## Finding the biaxial strain in the (001) plane that gives CsPbBr3 (cubic perovskite) the wanted band gap

Problem: at which biaxial strain in the (001) plane does the band gap of CsPbBr3 (cubic perovskite) reach 1.27 eV, to within 0.01 eV? We answer this with PBEsol calculations in FLEUR. The structures used here were not relaxed with the same method: they had been relaxed with LDA beforehand. Keep in mind that calculations are available only at -0.75, 0, +0.75 and +1.5 %, so the answer has to be one of these settings.

At 0 %, the first calculation yields 1.23 eV.

The value is below the target. With only one point we cannot yet tell the direction, so we try +0.75 %, which gives 1.27 eV. That is close enough to the target of 1.27 eV, and the search ends after two runs.